Picking one of the crystals of space group P1 that contain sulfur by its lattice parameter a

We have 16 crystals of space group P1 that contain sulfur. We want one with a lattice parameter a of 6.6079 Å, give or take 0.0400 Å. Each candidate is calculated in turn with PBE in GPAW.

The mean atomic mass is available for all candidates:

```
candidate,mean atomic mass (u)
NaAg3Ge2S6,57.0
Ga2Se2S,65.9
In4TeSeS4,79.4
Ga4SeS5,51.8
Al3Ga5Te2Se2S4,60.7
Li4Ge2Se5S,50.0
Al2Ga2Se3S3,52.7
Si3GeC2S2O2,27.7
SiGe3C2S2O2,36.6
Cs2Ga2Te3S,102.5
AlGaIn2SeS5,56.6
Cs2Ga2TeS3,78.6
Ga4Se3S3,61.2
ZrHfTi2S8,51.8
Na3AgGe2S6,42.9
CsRbSb4S8,68.7
```

Earlier results on crystals of space group P1 that contain sulfur help here. Where the mean atomic mass is higher, the lattice parameter a is mostly larger. The next candidate is chosen on this basis.

We calculate SiGe3C2S2O2 first. Its lattice parameter a is 5.6749 Å. We are below the target. We pick a crystal with a higher mean atomic mass. That is In4TeSeS4, with 79.4 u, and it gives 6.7919 Å. The linear estimate from the last two results is a mean atomic mass of about 72.3 u. Among the remaining candidates, CsRbSb4S8 is nearest, with 68.7 u. The result is 6.7122 Å. Drawing a straight line through the last two results gives about 54.7 u for the mean atomic mass. Of those left, AlGaIn2SeS5 (56.6 u) is nearest: 6.4376 Å. Linear estimate from the last two results: mean atomic mass about 64.1 u. Closest remaining candidate Ga2Se2S (65.9 u) gives 6.6305 Å. With 6.6305 Å, Ga2Se2S reaches the target of 6.6079 Å. The search ends after five runs.